The band gap of crystals of space group P4/mmm: a targeted search

Among 9 crystals of space group P4/mmm, a crystal is sought whose band gap equals 3.23 eV to within 0.10 eV. Candidates are calculated one after the other with PBE+U in the unnamed plane-wave code.

Values of the volume per atom, known from earlier calculations, are tabulated below for all candidates.

```
candidate   volume per atom (Å³)
TiAlBi2O6                   11.9
Sr2TiTaO6                   12.9
HfTi2Pb3O9                  13.2
Sr2ZrHfO6                   14.4
Ba2ZrTiO6                   14.1
Sr2TiMoO6                   12.6
Si3GeO8                      8.3
Ba2ZrHfO6                   15.0
Nb3GeO8                     10.7
```

Among crystals of space group P4/mmm, a larger volume per atom has mostly gone with a larger band gap in earlier results, and the search makes use of this.

The first candidate is Si3GeO8, whose band gap comes out as 0.88 eV.

This is too low, so a crystal with a larger volume per atom is taken next: TiAlBi2O6, whose volume per atom is 11.9 Å³. It gives 0.00 eV.

For TiAlBi2O6, the result deviates further from the target, which the rule of thumb does not predict. Factors other than the volume per atom evidently contribute, and the search continues. As the value falls short of the target, the next candidate is chosen with a larger volume per atom. This is Ba2ZrHfO6 (15.0 Å³), which yields 3.29 eV.

This crystal is the one looked for, and no further candidates need to be examined.